Problem: find the biaxial strain in the (10-10) plane for which the calculated in-plane stress of Mo2C (CdI2 type) lies within 0.90 GPa of -4.18 GPa. Method: r2SCAN, in VASP. Only the following settings are available for runs: -1.5, -0.75, +0.75 and +1.5 %.

The run at -1.5 % comes first and gives -9.00 GPa. Our current result is too low. We know that more stretching needs more tensile stress, and this tells us to move to -0.75 %. There the value is -4.36 GPa. Since this is within the tolerance, the search is finished after two runs.